I looked for the biaxial strain in the (0001) plane that brings the maximum zone-centre phonon frequency without LO shift of ZrN (NiAs type) to 626.6 cm⁻¹, within 1.0 cm⁻¹, using PET-OMat-S in UPET 0.3.1 and trying one setting after another. Runs are possible only at -4.5, -3, -1.5 and 0 %, so that is the set of settings to choose from.

At 0 %, the first calculation came out at 617.4 cm⁻¹. Since the starting run sat at the extreme end of the range and its result was already too low, the search could only move the other way. I tried -3 % next and got 636.4 cm⁻¹.

Drawing a straight line through the last two results puts the target at roughly -1.5 %. The closest setting I could use was -1.5 %, and there the result was 626.4 cm⁻¹. Since this lies within the tolerance, the search was complete after three runs.